This memo records a search for the thickness of a film with (11-20) faces at which MgHgTeSe (R3m) reaches a band gap of 1.27 eV, give or take 0.04 eV. All runs use PBEsol in Quantum ESPRESSO 7.5. I can run the calculation at 4.4, 6.7, 8.9 and 11.1 Å and at no other setting.

My first setting was 6.7 Å, which gives 1.36 eV. This is above the target, but one run alone does not show the trend. The second run, at 11.1 Å, gives 0.98 eV. Since the target falls between the values at 6.7 Å and 11.1 Å, I chose 8.9 Å, which lies between them, and got 1.25 eV. This value is acceptable, and I stopped the search.